Tuning the volume per atom of Cs2TiCl6 (Fm-3m) through the biaxial strain in the (001) plane

For Cs2TiCl6 (Fm-3m), the biaxial strain in the (001) plane is varied until the volume per atom reaches 29.75 Å³ within 0.04 Å³, with each run calculated by PBEsol in VASP 6.6.1. The choice is limited to -0.8, 0, +0.8 and +1.6 %, because runs were possible only at these settings.

A first run at 0 % results in 29.28 Å³.
Up to this point the value was too low. It is known that stretching a crystal usually gives it more volume, so the search moved to +0.8 % and obtained 29.52 Å³.
A straight line through the last two runs reaches the target at about +1.57 %. The nearest available setting is +1.6 %, which gives 29.75 Å³.
The difference from the target is within the tolerance, and the search was complete after three runs.

The table below lists all runs described above, in the order in which they were made.

```
strain (%)  volume per atom (Å³)
0                          29.28
0.8                        29.52
1.6                        29.75
```